**Screening crystals that contain nitrogen for a target band gap**

The task is to find, among 10 crystals that contain nitrogen, a crystal whose band gap is 0.25 eV within 0.03 eV. We use WC in FLEUR and calculate one candidate after the other. The structures used here come from an earlier relaxation with r2SCAN. Before starting, here is the mean atomic mass of every candidate:

| candidate | structure | mean atomic mass (u) |
|---|---|---|
| TaNb5N6 | P-62m | 60.8 |
| GaAl3N4 | P3m1 | 25.8 |
| Zr4N3 | R3m | 58.1 |
| ZnMoN2 | P6_3/mmc | 47.3 |
| AlCuNF | P3m1 | 30.9 |
| HfTaN | Pm | 124.5 |
| TiWN | Cm | 81.9 |
| Zr2CrMo5N8 | P2/m | 51.6 |
| InBN2 | P-4m2 | 38.4 |
| Sc4InN5 | R-3m | 36.5 |

We pick candidates with one trend in mind. In earlier results for crystals that contain nitrogen, a higher mean atomic mass mostly came with a smaller band gap.

We start with Zr2CrMo5N8. Its band gap is 0.00 eV.

We need a higher result, which points to a lower mean atomic mass. ZnMoN2, with 47.3 u, gives 0.24 eV.

This lies within the tolerance of the target, so we have found our crystal.